This problem asks for the shear strain between [001] and [110] that brings the band gap of MgO (rock salt) to 5.613 eV, within 0.010 eV. Each run is an r2SCAN calculation in the unnamed plane-wave code. A run may be performed at each of the settings 0, +1.8, +3.6 and +5.4 %, but at no other setting.

A first run is made at 0 %. It gives 5.684 eV.

The first run, at the extreme setting, gave a value that was too high, which leaves only one direction open. The run at +1.8 % comes next and yields 5.612 eV. This lies within the tolerance of the target value, and no further runs are needed.